The Debye temperature of 10 crystals that contain lithium is to be calculated with CHGNet 0.3.0 in the chgnet package, one candidate at a time, until one meets 344 K within 20 K. The table below gives the volume per atom of each candidate, taken from earlier calculations.

\begin{tabular}{lrr}
\hline
candidate & structure & volume per atom (Å³) \\
\hline
LiInTe2 & I-42d & 33.83 \\
LiPb & CsCl type & 22.55 \\
Li2NbVO6 & R-3 & 10.40 \\
Li2TaNbO6 & R-3 & 11.08 \\
LiTiO2 & P4/mmm & 8.82 \\
LiZnAs & half-Heusler & 17.80 \\
LiTiWO5 & Amm2 & 12.11 \\
Li2TiMoO6 & R3 & 10.98 \\
LiFeAsO4 & Pnma & 11.69 \\
Li2TiTeO6 & Pmm2 & 12.00 \\
\hline
\end{tabular}

The choice of candidates was guided by earlier results for crystals that contain lithium, in which a larger volume per atom mostly came with a lower Debye temperature. For the first candidate, LiTiO2, the calculation gives 590 K. The value exceeds the target, so the next candidate has a larger volume per atom. This is LiZnAs, with 17.80 Å³, and it gives 151 K. Following a linear estimate of about 13.85 Å³ for the volume per atom, we choose LiTiWO5, the closest remaining candidate at 12.11 Å³, and obtain 326 K. The search thus ends with this crystal as the one that was sought.